## Selection of a crystal by net spin moment per atom from crystals that contain ruthenium

This search looked for a net spin moment per atom of 0.80 μB, within 0.01 μB, among 10 crystals that contain ruthenium. The net spin moment per atom was computed candidate by candidate with RPBE in VASP. The crystal structures had been relaxed with PBEsol before these calculations. Each candidate's density of states near the Fermi level, as obtained in earlier calculations, is given in the following table.

```
candidate  structure  DOS within 0.2 eV of the Fermi level (states/eV per atom)
CoRu              Pm                                                        1.3
FeRuBi2O6         R3                                                        0.7
La2AlRuO6     P4/mmm                                                        0.3
BaRu2PbO6      I-42m                                                        0.4
FeRuAs2O6        R3m                                                        0.7
CoRu            R-3m                                                        1.3
FeRuSb2O6         R3                                                        0.6
CoRu       CsCl type                                                        1.6
SrRu2PbO6      I-42m                                                        0.5
CaRu2PbO6      I-42m                                                        0.6
```

The search drew on earlier results for crystals that contain ruthenium, in which a higher density of states near the Fermi level mostly coincided with a larger net spin moment per atom. First, FeRuBi2O6 was calculated. Its net spin moment per atom came out as 0.39 μB. The result lay below the target. The next candidate, CoRu (CsCl type), had a higher density of states near the Fermi level (1.6 states/eV per atom) and gave 0.81 μB. This crystal met the target, so the search stopped here.